At what biaxial strain in the (0001) plane does NiCuSe2 (P3m1) reach a mean nearest-neighbour distance of 2.335 Å, within 0.001 Å? Calculations with PET-OMat-S in UPET 0.3.1 can answer that, as follows. Of all the settings one might want, only -2, -1, 0, +1 and +2 % can actually be computed.

At +2 % the result is 2.364 Å. Here it helps to recall that stretching a crystal usually moves its atoms apart. The value is currently too high, so the next run uses 0 % and gives 2.351 Å. Fitting a straight line to the last two runs gives roughly -2.5 %. Taking the nearest available setting, -2 %, the result is 2.335 Å. That is within tolerance of the target, so the search stops here.